Finding a target effective hole mass among crystals that contain sulfur

In this exercise I search 12 crystals that contain sulfur for an effective hole mass of 0.556 mₑ, within 0.030 mₑ, calculating one candidate at a time with PBEsol in VASP. Before starting, I list the minimum direct gap of the candidates, which earlier calculations have already provided.

| candidate | structure | minimum direct gap (eV) |
|---|---|---|
| Ba2SO | R-3m | 1.983 |
| Sr2SeSO6 | Pm | 3.732 |
| Zn6Te3SeS2 | P31m | 0.315 |
| Zn3Be2SeS4 | R3m | 2.708 |
| MgSc4ZnS8 | F-43m | 0.870 |
| Be2Cd3Se4S | I-4m2 | 0.957 |
| CdSnSeS | R3m | 1.201 |
| NaCuH2S2 | Pm | 1.499 |
| Mg5Cd3S8 | P3m1 | 1.727 |
| K2Hg3Pb2S8 | C2 | 1.195 |
| Cd4TeSe2S | Pmm2 | 0.409 |
| GeSeS | P1 | 1.855 |

For crystals that contain sulfur, a larger minimum direct gap has mostly gone with a larger effective hole mass in earlier results, and this guides my choice.

For Zn6Te3SeS2, the first candidate, I get an effective hole mass of 0.219 mₑ. I need a higher value, so I go to a crystal with a larger minimum direct gap. For MgSc4ZnS8, with 0.870 eV, I get 0.476 mₑ. By a straight line through the two latest results, the target should lie at a minimum direct gap near 1.043 eV. The remaining crystal closest to this is Be2Cd3Se4S (0.957 eV). Its result is 0.269 mₑ. This does not follow the rule of thumb: the result for Be2Cd3Se4S is further from the target. So minimum direct gap is not everything, and the search goes on. Since the value is too low, I move to NaCuH2S2, whose minimum direct gap is larger at 1.499 eV. The result is 0.581 mₑ. It matches the target of 0.556 mₑ within the tolerance, so this is the crystal I was looking for.